To find the biaxial strain in the (001) plane at which CaF2 (rutile) has a mean nearest-neighbour distance of 2.2690 Å (within 0.0020 Å), calculations were run with r2SCAN using VASP 6.6.1. Calculations exist at 0, +1.2, +2.4 and +3.6 %. Settings in between were not run.

A first run is made at +3.6 %. It gives 2.2843 Å.

The value so far is too high. Since stretching a crystal usually moves its atoms apart, the next run uses +1.2 %, which gives 2.2697 Å. That lies close enough to the target of 2.2690 Å, so no further runs are needed.